Calculations with PBEsol in the unnamed code were used to find the biaxial strain in the (001) plane giving CeCo2Si2 (I4/mmm) an in-plane stress of 2.080 GPa, within 0.500 GPa. Runs were possible only at the following settings: -2, -1, +1 and +2 %.

A first run at -1 % gave -2.552 GPa. So far the value had been too low. It is known that more stretching needs more tensile stress. On that basis +1 % was chosen next, and it gave 2.361 GPa.

This was close enough to 2.080 GPa, and the search was closed after two runs. Interpolated between the runs, exactly 2.080 GPa would have been reached at about +0.89 %.